Which of 10 crystals of space group R32 has an effective electron mass of 0.281 mₑ, to within 0.010 mₑ? The effective electron mass is obtained candidate by candidate from PBE calculations in ABINIT. Each candidate's band gap has been determined in earlier calculations. The values are as follows.

```
candidate   band gap (eV)
GaInO3               1.40
BaSc2B2O7            4.26
LuGaO3               2.78
ScGaO3               3.66
ScInO3               2.78
LuInO3               2.25
KBe2BO3F2            6.06
AlInO3               2.35
BaAl2B2O7            4.70
Ga3InB4O12           2.36
```

Earlier calculations on crystals of space group R32 indicate that band gap and effective electron mass mostly rise together: a larger band gap usually accompanies a larger effective electron mass. The candidates are chosen accordingly.

For the first candidate, LuGaO3, the calculation gives 0.307 mₑ. Since the result is too high, Ga3InB4O12 is chosen next for its smaller band gap (2.36 eV). Its calculation yields 0.454 mₑ. Contrary to the guide, the result for Ga3InB4O12 lies further from the target. The band gap alone does not decide the outcome, so the search proceeds. As the result exceeds the target, the next candidate has a smaller band gap. This is GaInO3, at 1.40 eV, which gives 0.166 mₑ. Following a straight line through the two most recent results leads to a band gap near 1.78 eV. The next candidate is therefore LuInO3, at 2.25 eV, giving 0.277 mₑ. This crystal is therefore the one sought, and the search ends.